The question is which of 14 crystals that contain magnesium has an elastic constant C11 of 289.9 GPa, to within 7.0 GPa. To answer it, we calculate the elastic constant C11 candidate by candidate, using MACE-MPA-0 in MACE. Before we start, it helps to look at the volume per atom of each candidate. These values come from earlier calculations:

| candidate | volume per atom (Å³) |
|---|---|
| Mg4As2Se (P-6m2) | 27.783 |
| Mg7Hf (Fm-3m) | 22.651 |
| MgGeSeC (R3m) | 20.261 |
| MgTe (wurtzite) | 34.481 |
| LaMg2Al3 (P6/mmm) | 21.559 |
| Mg2InCuS4 (I-42m) | 22.561 |
| CaMg4Ta (P-6m2) | 24.016 |
| Mg2PbS3 (P-3m1) | 20.820 |
| Mg2CdSb2 (P-3m1) | 27.919 |
| Sr2MgNb2PbO9 (P-3m1) | 13.464 |
| Mg2Sc6C (Fm-3m) | 21.990 |
| MgSnTe2 (P4/mmm) | 29.968 |
| MgZnCd4O6 (P3m1) | 15.391 |
| MgZn3O4 (P4/mmm) | 10.073 |

Here is a helpful pattern from earlier results: among crystals that contain magnesium, the elastic constant C11 mostly falls as the volume per atom rises. So we let the volume per atom guide our choice.

1. We begin with Mg2CdSb2, and the result is 51.5 GPa.
2. Since the result is too low, the next candidate should have a smaller volume per atom. We take MgZn3O4 (10.073 Å³) and get 289.8 GPa.

So this is the crystal we were looking for, and the search stops here after two runs.